Tuning the lattice parameter c of Zr2CS (P6_3/mmc) by pressure

The goal is a lattice parameter c of 12.0362 Å for Zr2CS (P6_3/mmc), within 0.0080 Å. We vary the pressure and calculate with MACE-MPA-0 in MACE 0.3.16. Calculations are available only at 0, 2.5, 5 and 7.5 GPa.

Run one uses 0 GPa and gives 12.1998 Å. The value so far is too high. Since pressure usually shortens the lattice parameters, the next run uses 2.5 GPa. It gives 12.1396 Å.

A straight line through the last two points meets the target near 6.8 GPa. We take 7.5 GPa, the nearest setting, which gives 12.0317 Å. The target is reached within the tolerance. In total, three runs were made.